### Target surface energy among films with (11-20) faces

The question is which of 10 films with (11-20) faces reaches a surface energy of 1.7 J/m², within 0.1 J/m². I compute the candidates one by one with PBE in Quantum ESPRESSO.

Earlier calculations provide the mean nearest-neighbour distance for each candidate, as follows.

| candidate | crystal structure | film | mean nearest-neighbour distance (Å) |
|---|---|---|---|
| NbMoCN(11-20) | P6_3mc | 7.3 Å | 2.11 |
| LiNbO3(11-20) | R3c | 7.8 Å | 1.88 |
| WN2(11-20) | P6_3/mmc | 7.3 Å | 1.59 |
| TiSiN2(11-20) | R-3m | 5.6 Å | 1.91 |
| Ga3SbAsP(11-20) | P3m1 | 8.2 Å | 2.46 |
| La2SO2(11-20) | P-3m1 | 6.1 Å | 2.44 |
| AlIn2AsP2(11-20) | P3m1 | 10.4 Å | 2.48 |
| Ti2PN(11-20) | R-3m | 6.4 Å | 2.15 |
| NaTiO2(11-20) | R-3m | 6.0 Å | 2.04 |
| Sr2AgAuBi2(11-20) | P-6m2 | 4.9 Å | 2.92 |

Earlier results for films with (11-20) faces show that those with a larger mean nearest-neighbour distance mostly have a lower surface energy. I used this to choose among the candidates.

1. La2SO2(11-20) comes first, and its surface energy is 0.9 J/m².
2. Too low, so next comes Ti2PN(11-20) with a smaller mean nearest-neighbour distance of 2.15 Å, giving 1.7 J/m².

This is the crystal I was looking for.